Calculations with PBE in CP2K 2026.2, carried out for one candidate at a time, are used to find which of 12 films that contain platinum has a density of states near the Fermi level of 0.33 states/eV per atom within 0.04 states/eV per atom.

The table below lists the mean nearest-neighbour distance of each candidate, taken from earlier calculations.

```
candidate        crystal structure                     film  mean nearest-neighbour distance (Å)
MnPt3(111)              Cu3Au type                    4.5 Å                               2.7383
CoNi2PtSi4(100)             P2_1/m                    7.7 Å                               2.3023
PtSn4(001)                    Ccce                   13.1 Å                               2.7491
Pt2SiGe(010)                P2_1/m                    5.5 Å                               2.4369
CoPtSi4(101)                P4/mmm                    9.6 Å                               2.3451
Pt2Mo(001)                    Immm                    8.4 Å                               2.7280
PtRh(111)                        –   9 Å, Pt at the surface                               2.6797
PtSi(001)                     Pnma                    8.9 Å                               2.4174
PtGe(100)                     Pnma                   11.6 Å                               2.5159
Ti2PdPt(100)                     –   9 Å, Pd at the surface                               2.6968
NiPtSi2(010)                Pmn2_1                   10.7 Å                               2.3529
TiAl3Pt(001)                     –  10 Å, Pt at the surface                               2.6178
```

In earlier work on films that contain platinum, crystals with a larger mean nearest-neighbour distance were mostly found to have a higher density of states near the Fermi level. The search uses this tendency to select candidates.

The search begins with MnPt3(111), whose density of states near the Fermi level comes out as 1.05 states/eV per atom.

Since the result is too high, Pt2SiGe(010) is chosen next for its smaller mean nearest-neighbour distance (2.4369 Å). Its calculation yields 0.49 states/eV per atom.

Joining the two latest results by a straight line gives a mean nearest-neighbour distance of roughly 2.3508 Å for the target. Among those left, NiPtSi2(010) (2.3529 Å) is nearest, and its result is 0.35 states/eV per atom.

The result matches the target of 0.33 states/eV per atom within the tolerance, so this is the crystal that was looked for.